This memo sets out a search for the biaxial strain in the (001) plane giving SnPb2SeS2 (I4/mmm) a volume per atom of 27.201 Å³ within 0.050 Å³, using SCAN calculations in VASP 6.6.1. For this study, calculations are possible at -0.75, 0, +0.75 and +1.5 % and at no other setting.

Starting at 0 %, the value obtained is 26.483 Å³. Because stretching a crystal usually gives it more volume, a value that is too low points towards +1.5 %. That setting is run next and yields 27.216 Å³.

The value falls within tolerance, which concludes the search after two runs. Interpolated between runs, the setting for exactly 27.201 Å³ is approximately +1.469 %.